Which biaxial strain in the (0001) plane gives CdTe (wurtzite) a strain normal to the plane of -0.8 %, within 0.1 %? Runs with PBEsol in VASP 6.6.1 settle this. We may carry out runs at -1, -0.5, +0.5 and +1 % and at no intermediate or additional settings.

Run 1 at -0.5 %: 0.4 %.

So far the result is too high, and a crystal that is stretched in a plane usually gets thinner across it. This points to +0.5 %, where we obtain -0.4 %.

A linear estimate from the last two runs puts the target near +1.00 %. We take the closest setting, +1 %, and obtain -0.8 %.

That is close enough to the target, so we stop here.